## AlGa2P3 (P3m1) and the biaxial strain in the (11-20) plane needed for a target in-plane stress

To find where the in-plane stress of AlGa2P3 (P3m1) comes to 1.722 GPa, within 0.200 GPa, we vary the biaxial strain in the (11-20) plane and calculate each setting with MACE-MPA-0 in MACE. Only the settings -1, -0.5, +0.5 and +1 % are available for calculation.

Starting at -1 %, we get -1.625 GPa. The value so far is too low. Since more stretching needs more tensile stress, the next run moves to -0.5 %, which gives -0.815 GPa. Drawing a straight line through the two latest points puts the target near +1.07 %. At +1 %, the nearest setting we can use, the value is 1.622 GPa. That meets the target of 1.722 GPa within the tolerance, so no further runs are needed.